At which strain along [100] under uniaxial stress does the transverse strain of WP (Pnma) reach 0.379 %, within 0.040 %? This is answered with PET-MAD-S 1.6 calculations in UPET. Possible runs are restricted to the settings -1, -0.5, +0.5 and +1 %.

We start at +0.5 % and obtain -0.165 %. So far the result is too low. From physics we know that a crystal that is stretched in one direction usually shrinks across it. Following that, the next run is at -1 %, which gives 0.363 %. This is within the tolerance, so the search stops here.